We asked at which biaxial strain in the (100) plane the band gap of Al2GaN3 (I4/mmm) reaches 2.85 eV, to within 0.01 eV, and answered this with PBEsol calculations in ABINIT 10.8.3. Runs could be performed only at -2.25, -1.5, -0.75 and 0 %.

The search begins at -1.5 %, with a result of 2.81 eV.

The result is too low, but with only one point the direction of change is unknown. A second run at -2.25 % gives 2.88 eV.

Settings -2.25 % and -1.5 % are adjacent, and their results enclose the target of 2.85 eV. Neither is close enough, however. The best available choice is -2.25 %, which gives 2.88 eV. Drawing a straight line between the two results, one would expect the target near -1.93 %.